This section determines the biaxial strain in the (001) plane at which Mg14SiBi (Amm2) has an in-plane stress of 0.583 GPa, to within 0.100 GPa, using PET-OMAD-S calculations in UPET. I could run the calculations only at the following settings: -1.5, -0.75, +0.75 and +1.5 %.

My first calculation was made at -1.5 % and gave -1.035 GPa. It is known that more stretching needs more tensile stress. Because the current value was too low, this pointed to +0.75 % as the next setting, and the run there gave 0.519 GPa. This falls within the tolerance, and the search was complete.